Among 10 crystals of the CsCl type, one with a transverse speed of sound of 3.23 km/s, within 0.02 km/s, is sought. Each candidate gets its own AM05 calculation in VASP 6.6.1. Known mean nearest-neighbour distance of the candidates, taken from earlier calculations:

\begin{tabular}{lr}
\hline
candidate & mean nearest-neighbour distance (Å) \\
\hline
ZrRu & 2.7962 \\
TiOs & 2.6472 \\
TiRu & 2.6335 \\
ZrOs & 2.8082 \\
ScRu & 2.7429 \\
OsSi & 2.5378 \\
NbMo & 2.7626 \\
HfRu & 2.7701 \\
HfOs & 2.7842 \\
RuGe & 2.5960 \\
\hline
\end{tabular}

Among crystals of the CsCl type, a larger mean nearest-neighbour distance has mostly gone with a lower transverse speed of sound in earlier results, so that guides which candidate to try.

Starting with ZrOs: 2.80 km/s.

Since the value is too low, TiOs is tried next for its smaller mean nearest-neighbour distance of 2.6472 Å. It gives 3.23 km/s.

The search ends here, with this crystal as the answer.